The question was which of 10 crystals of space group R3m had a mean nearest-neighbour distance of 2.87 Å, within 0.03 Å. The mean nearest-neighbour distance was calculated for one candidate at a time with MACE-MPA-0 in MACE.

For all candidates, the mean atomic mass had already been established. It is listed below.

```
candidate   mean atomic mass (u)
HfSiC2                        58
TiTaNb2C3                     64
Hf3CO8                        56
CsLuBr2Cl2                    90
Zn2GaCuSe4                    72
Zn4Te2SeS                     78
SiC4                          15
Si9Sn                         37
AlGa4As5                      68
Hf2NbCr2N5                    62
```

In selecting candidates, I relied on the trend found earlier for crystals of space group R3m: those with a higher mean atomic mass mostly showed a larger mean nearest-neighbour distance.

The calculation for Hf2NbCr2N5, the first candidate, gave 2.16 Å. The result was too low. A candidate with a higher mean atomic mass was therefore chosen, CsLuBr2Cl2 at 90 u, and it gave 2.87 Å. This crystal met the target within the tolerance, which concluded the search after two runs.